Reaching a chosen volume per atom in LaLuO3 (C2/m) by adjusting strain along [100] under uniaxial stress

The question here concerns LaLuO3 (C2/m): what strain along [100] under uniaxial stress brings its volume per atom to 14.40 Å³, give or take 0.01 Å³? Calculations with PBEsol, carried out in VASP 6.6.1, provide the answer. The settings available for the runs are limited to -1, 0, +1 and +2 %.

We begin at −1 %, where the calculation yields 14.35 Å³. The result up to this point is too low. It is known that stretching a crystal usually gives it more volume, so the setting has to be shifted accordingly, and with +1 % the calculation gives 14.45 Å³.

The linear estimate based on the two most recent runs is about 0.0 %. Since 0 % is the nearest setting available, we calculate there and find 14.40 Å³. Since this is within the tolerance, no further runs are needed, and the search ends after three runs.